Suppose we want a crystal with a volume per atom of 12.50 Å³, give or take 0.20 Å³, among 8 crystals of three elements. We calculate the volume per atom of the candidates one by one with PBE, using VASP 6.6.1.

Here are the candidates with their mean atomic mass, which is known in advance.

| candidate | mean atomic mass (u) |
|---|---|
| Ho2NiAs2 (P6_3/mmc) | 108 |
| ScIn2N3 (P-3m1) | 53 |
| PrGa2Co3 (P6/mmm) | 76 |
| AgSbO2 (Pmc2_1) | 65 |
| FeMoGe2 (P2_1) | 74 |
| Lu2ScNi2 (P4/mbm) | 102 |
| HoNiPb (Pnma) | 144 |
| GeSn3C2 (I-4m2) | 75 |

Earlier results for crystals of three elements show that those with a higher mean atomic mass mostly have a larger volume per atom. We used this to guide our choice of candidates.

1. The first candidate is PrGa2Co3, and its volume per atom comes out as 15.50 Å³.
2. We need to bring the value down, so the next crystal should have a lower mean atomic mass. We pick ScIn2N3 (53 u) and get 12.53 Å³.

This crystal fulfils the target of 12.50 Å³. It is the one we were looking for, found after two runs.